Selection from crystals of space group P3m1 by formation energy

The formation energy was to come to −0.79 eV/atom, within 0.03 eV/atom, for one of 13 crystals of space group P3m1. The candidates were calculated singly with PBE+D3(BJ) in GPAW 26.7.0. Values of the mean nearest-neighbour distance from earlier calculations are given below for all candidates.

| candidate | mean nearest-neighbour distance (Å) |
|---|---|
| Ti5Te4Se5S | 2.5764 |
| NbWSe3S | 2.5206 |
| TiSn3Se3S5 | 2.5765 |
| TiSnTeS3 | 2.5489 |
| TaNF | 2.0910 |
| TaSn2Se3S3 | 2.6004 |
| TiPtS4 | 2.4057 |
| Ti2Mo2Se5S3 | 2.4732 |
| AuBiTe2 | 2.8954 |
| Bi3Te2Se | 3.0330 |
| TaPF | 2.3233 |
| PtAsBr | 2.5590 |
| TaAsF | 2.4138 |

For crystals of space group P3m1, a larger mean nearest-neighbour distance had mostly gone with a higher formation energy in earlier results, and this was used to decide which candidate to try. The first candidate was TaPF, with a formation energy of −0.98 eV/atom. Since the value fell short of the target, TiPtS4, with its larger mean nearest-neighbour distance of 2.4057 Å, was taken next, giving −0.91 eV/atom. Drawing a straight line through the last two results gave a mean nearest-neighbour distance of about 2.5470 Å. TiSnTeS3, at 2.5489 Å, was closest among those left and gave −0.81 eV/atom. This was the crystal that was sought, and the search stopped after three runs.